## Screening crystals that contain lanthanum by elastic constant C12

Among 12 crystals that contain lanthanum, you look for an elastic constant C12 of 124 GPa, with a tolerance of 3 GPa. The calculations run one by one in UPET with PET-OMat-S. The following table shows, for each candidate, the mean nearest-neighbour distance that earlier calculations report.

```
candidate,structure,mean nearest-neighbour distance (Å)
La4TiAs4C,P-6m2,2.5099
LaMgTl,P-62m,3.1480
LaNbC2,R-3m,2.3794
La2In8Co,P4/mmm,3.0796
La2Ir2I,P6_3/mmc,2.9853
LaPb3,Cu3Au type,3.5232
LaAl2FeO6,Fm-3m,2.0301
LaTiBi2O6,R3,2.1332
LaMg,CsCl type,3.4374
LaCdIr,P-62m,2.9376
LaSc2N3,P-3m1,2.3587
LaP,rock salt,3.0261
```

Past results for crystals that contain lanthanum guide the search. In these crystals a larger mean nearest-neighbour distance mostly means a lower elastic constant C12.

1. La4TiAs4C comes first, with an elastic constant C12 of 69 GPa.
2. That is too low, so the next candidate has a smaller mean nearest-neighbour distance: LaAl2FeO6, with 2.0301 Å. It gives 124 GPa.

That matches the target of 124 GPa, and the search ends after two runs.